The aim is to find, among 12 films with (001) faces, a crystal whose ionisation energy is 5.1 eV within 0.1 eV. We calculate one candidate after another, using PBEsol in Quantum ESPRESSO. From earlier calculations, the band gap of each candidate is already known, and the table below lists these values.

```
candidate	crystal structure	film	band gap (eV)
KCl(001)	rock salt	12.4 Å	5.03
Na2CdSnS4(001)	I-42m	13.1 Å	0.72
BaCl2(001)	Pnma	18.7 Å	5.02
HfGeO4(001)	P2/c	4.9 Å	2.63
LiInO2(001)	I4_1/amd	9.3 Å	1.11
SiGe7(001)	C2/m	8.0 Å, H-capped	1.05
LiNbO3(001)	C2/c	4.9 Å	2.93
Si(001)	diamond	21.7 Å, H-capped	0.69
Cs2Se(001)	Pnma	10.7 Å	1.66
MgHf2O5(001)	Cmcm	10.4 Å	3.55
ScAlO3(001)	Pnma	7.4 Å	3.73
LiScO2(001)	P4_12_12	6.6 Å	3.40
```

Among films with (001) faces, a larger band gap has mostly gone together with a higher ionisation energy in earlier results. This helps us decide which candidate to try.

The first candidate is KCl(001), and its ionisation energy comes out as 6.2 eV. To bring the result down, we choose LiScO2(001), whose band gap is smaller at 3.40 eV. The calculation gives 5.0 eV. This crystal meets the target of 5.1 eV within the tolerance, which ends the search after two runs.